# Searching over the share of Se replaced by Te for a wanted lattice parameter b of GeSn2Se6 (single layer)

We look for the share of Se replaced by Te at which GeSn2Se6 (single layer) has a lattice parameter b of 19.6117 Å. A result within 0.0700 Å of this counts as a match. All runs use LDA in CP2K. We cannot choose any setting we like here. The only ones we can run are 0, 16.7, 66.7, 83.3 and 100 %.

To start, we run the calculation at 83.3 %. It gives 20.5166 Å. This is too high. From one run alone we cannot tell which way to move, so a second run is made at 66.7 %. It gives 20.4228 Å.

We are closer now, though not yet there. Continuing the same way to 16.7 % gives 19.5700 Å. This is close enough to the target of 19.6117 Å, so the search ends after three runs.